The question for this entry: at which share of Si replaced by Ge does the Poisson's ratio of SiC (zinc blende) reach 0.2258, within 0.0020? We answer it with MACE-MPA-0+D3(BJ) calculations in MACE. Only 0, 25, 50, 75 and 100 % are available as settings for a run.

We start at 25 % and get 0.2160. We are below the target and do not yet know which way to move. So the next run is at 0 %, which gives 0.2086. Drawing a straight line through the last two points puts the target near 58 %. So we go to 50 %, which gives 0.2251. This is within the tolerance, and the search is complete after three runs.